# Search for a given elastic constant C11 among crystals of three elements

Which of 15 crystals of three elements has an elastic constant C11 of 214.33 GPa, within 10.00 GPa? Candidates are calculated one after another with SevenNet-l3i5 in SevenNet. Below, the volume per atom of each candidate is given as found in earlier calculations.

| candidate | volume per atom (Å³) |
|---|---|
| Cr3NiAs4 (P-3m1) | 15.821 |
| TiNiGe (half-Heusler) | 14.836 |
| CrMoN2 (P4/mmm) | 9.535 |
| CeNO4 (I4_1/amd) | 11.988 |
| ZrWN2 (P-3m1) | 11.438 |
| MnCrSe2 (P4/mmm) | 19.066 |
| Hf2Ti6C5 (R-3m) | 13.141 |
| Cs2RbF3 (I4/mmm) | 27.205 |
| MgIrP2 (R3m) | 20.656 |
| Ni3AuSn2 (P6/mmm) | 17.239 |
| LiTaO3 (R3c) | 10.913 |
| Pb2TeS (P4/mmm) | 31.520 |
| GaAlP2 (P-4m2) | 20.821 |
| MgZnTe2 (P3m1) | 32.082 |
| LaSiGe (I-4m2) | 23.081 |

Among crystals of three elements, a larger volume per atom has mostly gone with a lower elastic constant C11 in earlier results, and the search uses this to choose.

A first calculation, for GaAlP2, yields 143.54 GPa.

The value is below the target. A candidate with a smaller volume per atom, Ni3AuSn2 at 17.239 Å³, gives 172.06 GPa.

Joining the two latest results by a straight line points to a volume per atom of roughly 11.930 Å³. CeNO4, with 11.988 Å³, is nearest among those left and yields 192.29 GPa.

Since the result falls short of the target, LiTaO3 follows, its volume per atom being smaller at 10.913 Å³. The result is 210.05 GPa.

That value meets the target of 214.33 GPa, so this crystal is the one looked for.